Search over 10 crystals of three elements for a band gap of 1.69 eV, within 0.10 eV. Method: HSE06@PBE. Program: GPAW. One candidate per run. The calculations use structures relaxed beforehand with r2SCAN.

The mean atomic mass is known for all candidates and is given here.

| candidate | mean atomic mass (u) |
|---|---|
| LiGaSe2 (Pna2_1) | 58.65 |
| TaIrO4 (P2_1/c) | 72.86 |
| Li2BrCl (Imma) | 32.31 |
| Al2GaAs3 (Imm2) | 58.08 |
| Ag5Cl4F (I4/mmm) | 70.01 |
| Zn3Se2S (Imm2) | 64.36 |
| KTaO3 (Pnma) | 53.61 |
| Pb6SeS5 (C2/m) | 123.54 |
| KHgSe (C2/m) | 106.22 |
| Mg4Cl5F3 (P-43m) | 27.62 |

For crystals of three elements, earlier results indicate that the band gap is mostly smaller where the mean atomic mass is higher. The search uses this to decide which candidate to try.

The search starts with Pb6SeS5. The result is 0.79 eV.

Below the target. A lower mean atomic mass is needed, so KHgSe comes next, with 106.22 u. Its result is 1.23 eV.

This is too low. The next candidate is TaIrO4, whose mean atomic mass is lower, at 72.86 u. It gives 1.71 eV.

This is the one that was looked for, with the target of 1.69 eV met.